**Finding the biaxial strain in the (0001) plane for a set minimum direct gap in SiC (P6_3mc)**

This entry finds the biaxial strain in the (0001) plane at which the minimum direct gap of SiC (P6_3mc) reaches 3.390 eV, within 0.010 eV. Calculations with PBE in PySCF 2.15.1 supply each value. Only the settings 0, +1.5, +3 and +4.5 % are available for this search.

A first run at +3 % returns 3.247 eV. That falls short of the target. To learn which way to go, a second run at 0 % follows and returns 3.412 eV. The runs at 0 % and +3 % enclose the target. A run at +1.5 %, between them, gives 3.387 eV. The value falls within the tolerance of the target, which ends the search. Exactly 3.390 eV would follow at about +1.32 %, by interpolation between the runs.

The runs above are summarized in the next table, in the order in which they took place.

\begin{tabular}{lr}
\hline
strain (\%) & minimum direct gap (eV) \\
\hline
3 & 3.247 \\
0 & 3.412 \\
1.5 & 3.387 \\
\hline
\end{tabular}